The aim of this search is a net spin moment per atom of 0.679 μB within 0.020 μB among 8 films that contain molybdenum. The net spin moment per atom of each candidate was calculated individually with r2SCAN in the unnamed plane-wave code. I took the geometries from a prior relaxation with PBE.

From earlier calculations, I have the following values of density of states near the Fermi level for the candidates.

\begin{tabular}{lrrr}
\hline
candidate & crystal structure & film & DOS within 0.2 eV of the Fermi level (states/eV per atom) \\
\hline
Nb2Ni5Mo3Si5(110) & – & 10 Å, Nb at the surface & 0.612 \\
VW2MoSi8(100) & – & 9 Å, V at the surface & 0.350 \\
Cr2Ni5Mo3Si5(110) & – & 10 Å, Cr at the surface & 0.760 \\
NiMoSi(110) & – & 10 Å, Mo at the surface & 0.755 \\
Ta3Mo2N5(11-20) & – & 7 Å, Mo at the surface & 0.342 \\
FeMoAs2(100) & Pmn2\_1 & 10.0 Å & 0.525 \\
GaMo4S8(001) & F-43m & 14.7 Å & 0.245 \\
V2Ni5Mo3Si5(110) & – & 10 Å, V at the surface & 0.726 \\
\hline
\end{tabular}

To choose among the candidates, I relied on earlier results for films that contain molybdenum: in these, the net spin moment per atom is mostly larger where the density of states near the Fermi level is higher.

For the first candidate, VW2MoSi8(100), the calculation gives 0.187 μB. Because this is too low, I picked Cr2Ni5Mo3Si5(110) next, with a higher density of states near the Fermi level (0.760 states/eV per atom). The calculation yields 0.678 μB. With this result, the crystal meets the target value 0.679 μB, and no further candidates were needed.